Which of 14 crystals of space group C2/c has a volume per atom of 13.1 Å³, within 0.4 Å³? To answer this, candidates are calculated one after another using PET-MAD-S 1.6+D3(BJ) in UPET. The search is guided by the mean atomic mass, which is already known for all candidates:

| candidate | mean atomic mass (u) |
|---|---|
| Al2SiO5 | 20 |
| Ca3In2N4 | 45 |
| LaNbO4 | 49 |
| SiF4 | 21 |
| Ca3Al2N4 | 26 |
| BiSbN2F2 | 66 |
| RuO4 | 33 |
| CaC2 | 21 |
| Hg2IO | 136 |
| Ca3Ga2N4 | 35 |
| GeF4 | 30 |
| YAuS3 | 76 |
| Rb2KF3 | 45 |
| BiAsN2F2 | 58 |

For crystals of space group C2/c, previous results indicate that the volume per atom is mostly larger where the mean atomic mass is higher, and the search makes use of this.

1. Starting with GeF4 gives a volume per atom of 13.8 Å³.
2. With the value above the target, a candidate with a lower mean atomic mass is needed, and Ca3Al2N4 (26 u) gives 13.1 Å³.

This is the crystal that was sought, and the search ends here.